**Identifying, among crystals that contain gallium, a crystal with a specified formation energy**

Among 11 crystals that contain gallium, a crystal is sought with a formation energy of −0.3616 eV/atom, within a tolerance of 0.0700 eV/atom. The formation energy of each candidate is calculated in turn with LDA, using CP2K 2026.2.

The volume per atom of each candidate is known from earlier calculations and is listed below.

```json
[
  {"candidate": "GaInSbAs (Cm)", "volume per atom (Å³)": 27.778},
  {"candidate": "Y2ScGaN4 (P4mm)", "volume per atom (Å³)": 12.286},
  {"candidate": "MgAlGaO4 (Imma)", "volume per atom (Å³)": 9.803},
  {"candidate": "GaGe2BiTe5 (P3m1)", "volume per atom (Å³)": 27.516},
  {"candidate": "AlGaIn2Sb4 (R3m)", "volume per atom (Å³)": 30.880},
  {"candidate": "GaIn2Se3 (C2/m)", "volume per atom (Å³)": 24.221},
  {"candidate": "GaInBiP (P3m1)", "volume per atom (Å³)": 27.442},
  {"candidate": "Al2GaSb2N (Cm)", "volume per atom (Å³)": 20.470},
  {"candidate": "AlGa2Cu3O6 (C2/m)", "volume per atom (Å³)": 10.361},
  {"candidate": "Ga4AsP3 (I-42m)", "volume per atom (Å³)": 20.299},
  {"candidate": "Al2GaInSb2As2 (Pm)", "volume per atom (Å³)": 26.400}
]
```

For crystals that contain gallium, earlier results suggest that a larger volume per atom usually accompanies a higher formation energy, and the candidates are chosen with this in mind.

For AlGa2Cu3O6, the first candidate, the calculation yields −1.7982 eV/atom.

Being too low, this value points to a crystal with a larger volume per atom. Al2GaSb2N, with 20.470 Å³, is calculated next and gives −0.3277 eV/atom.

With this value, the crystal meets the target of −0.3616 eV/atom and the search is complete after two runs.